Among 11 crystals of space group P-4m2, I searched for one whose maximum zone-centre phonon frequency without LO shift equals 315.82 cm⁻¹ to within 20.00 cm⁻¹, using SevenNet-l3i5+D3(BJ) calculations in SevenNet, one candidate at a time. Earlier calculations provide the volume per atom for each candidate, as listed in the following table.

| candidate | volume per atom (Å³) |
|---|---|
| ScTaO4 | 10.50 |
| HgCdSe2 | 29.20 |
| GaInSb2 | 31.49 |
| HfGeO4 | 10.63 |
| Ti2NiPtGe2 | 15.90 |
| GaInN2 | 13.54 |
| AlInAs2 | 25.62 |
| GaInAs2 | 25.71 |
| In2AsP | 27.05 |
| MgHgI4 | 39.70 |
| MgHgBr4 | 32.61 |

In earlier results for crystals of space group P-4m2, the ones whose volume per atom is larger mostly have a maximum zone-centre phonon frequency without LO shift that is lower. This trend, which I apply only within crystals of space group P-4m2, guided the choice.

1. Starting with MgHgI4, I obtain 271.26 cm⁻¹.
2. Since the result falls short of the target, the next candidate has a smaller volume per atom. I took MgHgBr4 (32.61 Å³) and obtained 316.70 cm⁻¹.

This crystal is therefore the one I was looking for.